We had 11 crystals that contain carbon and wanted one with an elastic constant C11 of 183 GPa, give or take 10 GPa. Each candidate took its own PET-MAD-S 1.6 calculation in UPET, one after the other. Earlier calculations had already given us the volume per atom of all the candidates. They are listed here.

```
candidate,volume per atom (Å³)
Zr5CN4 (R-3m),12.35
La3YC (Pm-3m),30.32
Ti4GeC3 (P-43m),15.23
Ru2Mo2P3C (P3m1),13.12
LuB2C2 (P4/mbm),9.76
Ti3Mo3C2N4 (P-3m1),10.20
VSiC2 (R3m),10.89
MoGeC2 (R3m),12.46
La3TlC (Pm-3m),28.19
TaNbCN (P-6m2),11.23
Si7C (I-42m),17.13
```

The choice was guided by earlier results for crystals that contain carbon, where those with a larger volume per atom mostly had a lower elastic constant C11.

1. Our first calculation was for Ti3Mo3C2N4 and gave an elastic constant C11 of 469 GPa.
2. With the result above the target, we chose La3TlC, which had a larger volume per atom at 28.19 Å³, and got 126 GPa.
3. To bring the value up, the next pick had a smaller volume per atom. It was Si7C, whose volume per atom was 17.13 Å³, and the result was 178 GPa.

That matched 183 GPa, which made this the crystal we had been after.